# Screening of crystals of three elements for minimum direct gap

The objective is to find, among 13 crystals of three elements, a crystal whose minimum direct gap is 1.15 eV within 0.10 eV. Each candidate is calculated separately with r2SCAN+D3(BJ) in GPAW 26.7.0. Structural relaxation was carried out in advance with PBE, not with the method used for the values reported here.

The mean atomic masses of the candidates are known beforehand and are tabulated below.

| candidate | mean atomic mass (u) |
|---|---|
| Li4PH (I4_1/a) | 9.96 |
| Al2AsP (P3m1) | 39.96 |
| Li4HN (I4_1/a) | 7.13 |
| NaAsF4 (R-3m) | 28.98 |
| NaSbF4 (R-3m) | 36.79 |
| RbAuSe (Cmcm) | 120.47 |
| Mg3ZnO4 (Imm2) | 25.29 |
| In2AsP (P3m1) | 83.88 |
| Lu2CdS4 (spinel) | 84.37 |
| AlIn5P6 (P3m1) | 65.58 |
| ZnGeCl6 (R-3) | 43.84 |
| GaBiO3 (R-3c) | 65.34 |
| Ga2AsP (P3m1) | 61.34 |

Within crystals of three elements, earlier results show a smaller minimum direct gap for most of those with a higher mean atomic mass. This serves as a guide in choosing among the candidates.

A first calculation, for In2AsP, gives 0.28 eV. To raise the result, the next crystal has a lower mean atomic mass: Ga2AsP, at 61.34 u. Its calculation gives 1.09 eV. This crystal matches the target of 1.15 eV within the tolerance. The search ends after two runs.